**Which pressure brings Ba2ZrTiO6 (P4/mmm) to the wanted volume per atom?**

We look for the pressure at which the volume per atom of Ba2ZrTiO6 (P4/mmm) reaches 13.52 Å³, within 0.05 Å³, and answer this with rigid-ion Morse calculations in LAMMPS. We restrict the search to 0, 4, 8, 12 and 16 GPa, since the setup allows runs at these settings only.

We begin with a run at 0 GPa, which gives 13.85 Å³.

The result so far is too high. Since pressure lowers the volume per atom, the search moves to 8 GPa, which gives 13.28 Å³.

By a linear estimate, the target lies at about 4.6 GPa. The run at 4 GPa, the nearest available setting, gives 13.55 Å³.

The result matches 13.52 Å³ within the tolerance, and the search stops after three runs.